# On the minimum direct gap of crystals of space group Pca2_1 and the search for a target value

Among 8 crystals of space group Pca2_1, we seek one with a minimum direct gap of 4.580 eV within 0.100 eV. The minimum direct gap is calculated for one candidate at a time with r2SCAN in the unnamed plane-wave code.

Previously calculated values of the mean nearest-neighbour distance are available for all candidates and are reported in the table that follows.

| candidate | mean nearest-neighbour distance (Å) |
|---|---|
| ZrO2 | 2.07 |
| ZrS2 | 2.54 |
| HfO2 | 2.06 |
| HfS2 | 2.53 |
| TiS2 | 2.37 |
| HfSe2 | 2.64 |
| LiSiNO | 1.71 |
| ZnAlNO | 1.87 |

The choice of the next candidate is informed by earlier results for crystals of space group Pca2_1, in which the minimum direct gap tends to be smaller where the mean nearest-neighbour distance is larger.

For the first candidate, ZrS2, the calculation yields 1.458 eV. The value lies below the target. The next candidate, ZrO2, has a smaller mean nearest-neighbour distance of 2.07 Å and gives 4.520 eV. This identifies the crystal sought, and no further candidates need to be examined.